We ask at which strain along [010] under uniaxial stress the transverse strain of TiNbSi2Ge2 (F222) reaches 0.086 %, within 0.020 %, and answer this with PBEsol calculations in Quantum ESPRESSO 7.5. Runs are available at -2, -1, +1 and +2 % and at no other settings.

A first run at +2 % returns −0.187 %. The value so far is too low. Since a crystal that is stretched in one direction usually shrinks across it, the next run moved to +1 %, which gave −0.093 %. The linear estimate based on the last two runs is about −0.9 %. Running at −1 %, the nearest setting on offer, gives 0.095 %. This is close enough to 0.086 % to satisfy the tolerance, and the search stops at this point.